The share of Ti replaced by V at which the density of states near the Fermi level of TiB2 (P6/mmm) reaches 0.380 states/eV per atom within 0.010 states/eV per atom is sought. It is determined by LDA calculations with VASP 6.6.1. Results can be obtained at 0, 33.3, 66.7 and 100 % and at no intermediate or additional settings.

Starting at 66.7 %, the result is 0.335 states/eV per atom.

Too low. A second run at 100 % is needed to establish the direction and gives 0.377 states/eV per atom. Since the target is reached within the tolerance, the search is complete.